Runs with PET-OMat-S in UPET search for the biaxial strain in the (001) plane that brings the in-plane stress of CeDyFe2Si2 (P4mm) to −1.675 GPa, within 0.200 GPa. At -1, -0.5, +0.5 and +1 % a run is possible, and at no other setting.

Starting at +1 % yields 2.009 GPa.

Current value: too high. It is known that more stretching needs more tensile stress. Accordingly, −0.5 % comes next and gives −1.035 GPa.

A straight line through the last two runs reaches the target near −0.82 %. The nearest available setting is −1 %, which gives −2.062 GPa.

With −1 % and −0.5 % adjacent and the target of −1.675 GPa between their results, the search can go no further. Each misses the tolerance. The closer one is −1 %, giving −2.062 GPa. A line through both results meets the target at about −0.81 %.